Target: a volume per atom of 11.40 Å³ ± 0.40 Å³. Candidates: 10 crystals of space group I4mm. Method: PBEsol, SIESTA, one candidate per run. Already available for all candidates is the mean atomic mass, tabulated below.

| candidate | mean atomic mass (u) |
|---|---|
| TiWGe | 101.4 |
| TaSbO5 | 54.7 |
| NbW3Si7Ge | 76.1 |
| Cu2Au2BiSb | 142.0 |
| Cu2Au2SnSb | 126.9 |
| LuMgScO4 | 44.0 |
| BaFe2AsP | 71.0 |
| LuYMgO4 | 50.3 |
| CsPtGe3 | 109.2 |
| La4Sn3PbO4 | 98.6 |

For crystals of space group I4mm, previous results show that the volume per atom is mostly larger where the mean atomic mass is higher. The next candidate is chosen with this in mind.

La4Sn3PbO4 is calculated first, giving a volume per atom of 23.11 Å³.

The result exceeds the target. The next candidate therefore has a lower mean atomic mass: LuMgScO4 (44.0 u), which gives 11.17 Å³.

This crystal meets the target of 11.40 Å³, which concludes the search after two runs.